### Search over pressure for a target mean nearest-neighbour distance in CdPbTeS (P4/mmm)

We asked at which pressure the mean nearest-neighbour distance of CdPbTeS (P4/mmm) reaches 2.9171 Å, to within 0.0010 Å, and answered this with PET-OMat-S calculations in UPET. Only the settings 0, 0.5, 1 and 2 GPa are accessible in these calculations.

At 0 GPa, the first calculation yields 2.9247 Å. At this point the value is too high. It is known that pressure usually brings the atoms closer together. Following this, we chose 1 GPa, which gives 2.9097 Å. The linear estimate based on the last two runs is about 0.51 GPa. At 0.5 GPa, the nearest setting available, the result is 2.9171 Å. With this, the target of 2.9171 Å is met within the tolerance, and the search is finished after three runs.